The question is which of 9 crystals of space group F-43m has a density of 6.6 g/cm³, within 0.3 g/cm³. The density is calculated with r2SCAN in the unnamed plane-wave code, one candidate at a time.

The mean atomic mass of each candidate is already known and is listed below.

| candidate | mean atomic mass (u) |
|---|---|
| MnCoPtGe | 95.4 |
| K2ScBO4 | 24.7 |
| Mg2InTl | 92.0 |
| LaNbAlPbO6 | 56.2 |
| BaLiLaTeO6 | 50.7 |
| FeCoNi2 | 58.0 |
| ZrInNi4 | 73.5 |
| Al2AsP | 40.0 |
| ZnSO4 | 26.9 |

In crystals of space group F-43m, as earlier results show, the density mostly rises with the mean atomic mass, being higher where the mean atomic mass is higher, and the choice follows this. The search starts with FeCoNi2, which gives 8.8 g/cm³. Too high. Moving to a lower mean atomic mass, the next candidate is Al2AsP (40.0 u), which gives 3.1 g/cm³. A straight line through the two latest results suggests a mean atomic mass near 51.1 u. The remaining crystal closest to it is BaLiLaTeO6 (50.7 u), with a result of 6.6 g/cm³. The crystal sought is thus found, its value meeting the target of 6.6 g/cm³ within the tolerance.